## Finding the pressure that gives ReWS4 (P2_1/m) a chosen mean nearest-neighbour distance

At which pressure does the mean nearest-neighbour distance of ReWS4 (P2_1/m) reach 2.3790 Å, within 0.0006 Å? Calculations with r2SCAN+D3(BJ) in VASP answer this. Only the settings 0, 1, 2 and 3 GPa are available for runs.

At 1 GPa, the first run yields 2.3807 Å.

Here the value is too high, and pressure usually brings the atoms closer together. This points to 3 GPa as the next setting, which yields 2.3751 Å.

Drawing a straight line through the two latest points puts the target at roughly 1.6 GPa. At 2 GPa, the nearest available setting, the result is 2.3778 Å.

The search ends without a match. The target, 2.3790 Å, lies between the results of the neighbouring settings 1 GPa and 2 GPa, and both miss it by more than the tolerance. The nearest is 2 GPa at 2.3778 Å, and linear interpolation places the target near 1.6 GPa.